Which pressure gives SiGeSn2O8 (Cmmm) a lattice parameter c of 6.029 Å, within 0.003 Å? Runs with rigid-ion Morse in LAMMPS settle it. Calculations can be done at 0, 2, 4 and 8 GPa and at no other setting.

The search starts at 2 GPa, with a result of 6.020 Å.

The current value is too low. It is known that pressure usually shortens the lattice parameters. This points to 0 GPa, and the run there gives 6.035 Å.

Neither neighbour is within the tolerance: 0 GPa and 2 GPa bracket 6.029 Å but both miss. Closest: 0 GPa, at 6.035 Å. A straight line between the two gives roughly 0.8 GPa.